At what biaxial strain in the (0001) plane does the density of GaAlAs2 (R3m) reach 4.17 g/cm³, within 0.01 g/cm³? We answer this with PBE calculations in GPAW. Only a fixed set of settings can be run: -1, 0, +1 and +2 %.

We start at 0 %. The result is 4.30 g/cm³. With the value too high, we look to what we know: stretching a crystal usually lowers its density. This points to +1 %, which gives 4.24 g/cm³. The linear estimate from the last two runs is about +2.2 %. The nearest setting is +2 %. There we get 4.17 g/cm³. This is close enough to the target of 4.17 g/cm³, and we stop after three runs.